### Finding the biaxial strain in the (001) plane that gives KLaSn2O6 (I-42m) a chosen in-plane stress

The question here is which biaxial strain in the (001) plane gives KLaSn2O6 (I-42m) an in-plane stress of −4.01 GPa, to within 0.60 GPa. Calculations with PBEsol, run in VASP 6.6.1, are used to answer it. Within this protocol, a run can be made at each of -2, -1, +1 and +2 %, and at no setting outside this list.

The first run, at +2 %, gives 5.06 GPa.

Because more stretching needs more tensile stress, a result that is too high tells us which side to search next. The protocol takes +1 % and obtains 2.63 GPa.

The last two runs, joined by a straight line, point to roughly −1.7 %. The closest setting that can be used is −2 %, and it yields −5.87 GPa.

Assuming a straight-line dependence through the last two runs, the target would be met at about −1.3 %. At −1 %, the nearest available setting, the result is −2.82 GPa.

The target of −4.01 GPa lies between the results for −2 % and −1 %, which are neighbouring settings, but neither result is within the tolerance. The closest is −1 %, with −2.82 GPa. A straight line between the two results reaches the target at about −1.4 %.